Which of 13 crystals that contain cadmium has a band gap of 1.58 eV, within 0.10 eV? The band gap is calculated with TPSS in Quantum ESPRESSO 7.5, one candidate at a time. All crystal structures are those relaxed with r2SCAN before the present runs. For every candidate the mean atomic mass is available beforehand:

```json
[
  {"candidate": "Mg3Zn3Cd2S8", "structure": "Cmm2", "mean atomic mass (u)": 46.9},
  {"candidate": "CdO", "structure": "wurtzite", "mean atomic mass (u)": 64.2},
  {"candidate": "CsCdBr3", "structure": "cubic perovskite", "mean atomic mass (u)": 97.0},
  {"candidate": "Cs2Cd2Br3Cl3", "structure": "R-3m", "mean atomic mass (u)": 83.7},
  {"candidate": "CdZnS2", "structure": "R3m", "mean atomic mass (u)": 60.5},
  {"candidate": "CsCd4P3", "structure": "P4/mmm", "mean atomic mass (u)": 84.4},
  {"candidate": "LaCd", "structure": "CsCl type", "mean atomic mass (u)": 125.7},
  {"candidate": "CsCdCl3", "structure": "cubic perovskite", "mean atomic mass (u)": 70.3},
  {"candidate": "Zn2CdO3", "structure": "P3m1", "mean atomic mass (u)": 48.5},
  {"candidate": "Mg3Zn2BeCd2S8", "structure": "Cmm2", "mean atomic mass (u)": 43.4},
  {"candidate": "CdF2", "structure": "fluorite", "mean atomic mass (u)": 50.1},
  {"candidate": "La3Cd2Hg", "structure": "P-3m1", "mean atomic mass (u)": 140.4},
  {"candidate": "CdO", "structure": "rock salt", "mean atomic mass (u)": 64.2}
]
```

Earlier results for crystals that contain cadmium show that those with a higher mean atomic mass mostly have a smaller band gap. This trend guides the choice of candidates, and it applies only to crystals that contain cadmium.

The first candidate is CsCdBr3, with a band gap of 1.01 eV. The next candidate, CsCd4P3, has a lower mean atomic mass of 84.4 u and gives 0.62 eV. CsCd4P3 does not follow the rule of thumb, and the mean atomic mass evidently is not all that matters. The search goes on. The next candidate, CdZnS2, has a lower mean atomic mass of 60.5 u and gives 1.52 eV. The search stops here, since this crystal meets the target. Total: three runs.